Among 16 crystals of four elements, a crystal with a Debye temperature of 713.0 K, within 10.0 K, is sought. Each candidate is calculated in turn with PBE using GPAW. The volume per atom of each candidate is known from earlier calculations and is listed below.

| candidate | volume per atom (Å³) |
|---|---|
| Li4Zn3CdAs4 (P-43m) | 18.58 |
| Zn2CdSe2S (I-4m2) | 24.20 |
| MgZnBeTe3 (P3m1) | 28.66 |
| MgZnSiO4 (Imma) | 9.89 |
| LiGaSeS (P3m1) | 18.26 |
| Cd4TeSe2S (P3m1) | 30.12 |
| Ba2TiNbO6 (Fm-3m) | 13.55 |
| AlGaIn2As4 (P-42m) | 26.42 |
| ScGaInN3 (P3m1) | 11.40 |
| BaSrZr2O6 (P4/mmm) | 14.76 |
| ZrHfPb2O6 (P4/mmm) | 14.53 |
| Zn3TeSeS (P3m1) | 24.21 |
| Al2BSb2As (P3m1) | 23.97 |
| VWSi2Ge2 (Cmmm) | 14.24 |
| AlGaIn2Sb4 (P-4m2) | 32.95 |
| In2BAsP2 (Imm2) | 21.52 |

As a guide, earlier data on crystals of four elements show that the Debye temperature is mostly lower for those whose volume per atom is larger. Candidate 1 is ScGaInN3, and the result is 592.1 K. This is below the target, so the next candidate has a smaller volume per atom: MgZnSiO4, with a volume per atom of 9.89 Å³. It gives 709.4 K. This matches the target within the tolerance, so this crystal is the one sought.